For Al2GaN3 (P3m1), which biaxial strain in the (0001) plane gives a volume per atom of 11.20 Å³? Within 0.03 Å³ is close enough. Calculations with PBE in VASP 6.6.1 will tell. Runs are only possible at 0, +1, +2 and +3 %.

We start at 0 %. The result is 11.02 Å³.

So far the value is too low. Since stretching a crystal usually gives it more volume, the search moves to +1 %. The result is 11.20 Å³. That lies within the tolerance. The search is complete after two runs.